**Share of Cd replaced by Zn needed for a chosen lattice parameter c in CdAs2 (I4_122)**

I look for the share of Cd replaced by Zn that gives CdAs2 (I4_122) a lattice parameter c of 4.5708 Å, within 0.0200 Å. Method: PBEsol, run in the unnamed code. I can only run the calculation at 0, 25, 50, 75 and 100 %.

Starting point 0 %. Result: 4.6654 Å.

I started at one end of the available settings and the value was too high. Every remaining setting lies on one side. With 25 % the value is 4.5834 Å.

This result is within the tolerance, so no further runs are needed.